Which of 15 crystals of space group P3m1 that contain sulfur has a maximum zone-centre phonon frequency without LO shift of 308.29 cm⁻¹, within 10.00 cm⁻¹? The maximum zone-centre phonon frequency without LO shift is calculated for one candidate at a time, with PBEsol in GPAW.

Earlier calculations give the bulk modulus of each candidate. The table lists them.

```
candidate    bulk modulus (GPa)
BaHfS3                    68.08
In2CS                     75.14
Zn2HgTe2S                 50.87
Zn2TeS                    60.66
HgPb2TeS2                 27.75
Mg3Zn3Se2S4               63.01
BeHgS2                    69.62
Zn3BeS4                   82.09
Zn3Cd3Se5S                59.15
Al2CS                     96.59
MgZnCd2S4                 62.06
ZnBeS2                    85.90
Zn3HgSe2S2                66.07
Ga2CS                     96.49
MgZnCdS3                  64.65
```

Earlier results for crystals of space group P3m1 that contain sulfur show a trend. Those with a higher bulk modulus mostly have a higher maximum zone-centre phonon frequency without LO shift. This guides the choice.

The first candidate is BeHgS2. Its maximum zone-centre phonon frequency without LO shift comes out at 583.31 cm⁻¹.

Above target, so the search turns to a lower bulk modulus. HgPb2TeS2 has 27.75 GPa and gives 219.34 cm⁻¹.

Too low. We move to a higher bulk modulus and pick Zn2HgTe2S (50.87 GPa). The result is 264.67 cm⁻¹.

That is too low. So a crystal with a higher bulk modulus comes next: Zn3Cd3Se5S, whose bulk modulus is 59.15 GPa. It gives 314.96 cm⁻¹.

With 314.96 cm⁻¹, Zn3Cd3Se5S meets the target. In total, four runs were made.